Question: which of 10 crystals that contain potassium has a volume per atom of 16.29 Å³, within 1.00 Å³? The volume per atom is calculated for one candidate at a time with CHGNet 0.3.0 in the chgnet package.

The table gives the known mean atomic mass of each candidate.

```
candidate,structure,mean atomic mass (u)
Cs2KAlI6,Fm-3m,109.33
K2Te,antifluorite,68.60
K2ReBr6,Fm-3m,82.65
KScTi2O6,I-42m,27.58
KTaO3,cubic perovskite,53.61
Cs2KScI6,Fm-3m,111.13
K4HfCO6,Imm2,36.91
K2PtC2,P-3m1,59.46
K3Sb,P6_3/mmc,59.76
K2InTl,F-43m,99.35
```

For crystals that contain potassium, mean atomic mass and volume per atom have mostly risen together in earlier results: a higher mean atomic mass, a larger volume per atom. Candidates are picked accordingly.

1. The first candidate, Cs2KScI6, gives 49.84 Å³.
2. Since the value is above the target, K4HfCO6 follows, with its lower mean atomic mass of 36.91 u. It gives 18.28 Å³.
3. Linear estimate from the last two results: mean atomic mass about 32.23 u. Closest remaining candidate KScTi2O6 (27.58 u) gives 11.28 Å³.

End of search, three runs in total. By the results and the rule used to choose candidates, the mean atomic mass sought lies between 27.58 u and 36.91 u. No untried candidate has a mean atomic mass in this window. Closest: K4HfCO6, with 18.28 Å³.